Target: a volume per atom of 8.276 Å³ for Si3GeO8 (C2/m), within 0.010 Å³, to be reached by adjusting the biaxial strain in the (100) plane. Runs use PBEsol in VASP 6.6.1. Calculations are available at -1.5, -0.75, 0, +0.75 and +1.5 % and at no other settings.

Starting at +1.5 %: 8.368 Å³.

Next run: 0 %, chosen because the value is too high and stretching a crystal usually gives it more volume. It gives 8.237 Å³.

Following a straight line through the last two runs, about +0.45 % should hit the target. At +0.75 %, the nearest setting available, the result is 8.302 Å³.

The target of 8.276 Å³ is bracketed by 0 % and +0.75 %, adjacent settings whose results both fall outside the tolerance. The nearer one is +0.75 % (8.302 Å³). By straight-line interpolation the target would be reached at about +0.45 %.